Goal: a volume per atom of 10.87 Å³ ± 0.06 Å³ for LiNbO3 (R-3), by varying the pressure. Calculations: AM05, VASP. The available settings are 0, 4, 8 and 12 GPa, and no others.

Start at 0 GPa, which gives 11.39 Å³.

The current value is too high. As pressure lowers the volume per atom, 4 GPa is the setting to try next. It gives 10.85 Å³. This lies within the tolerance. Done after two runs.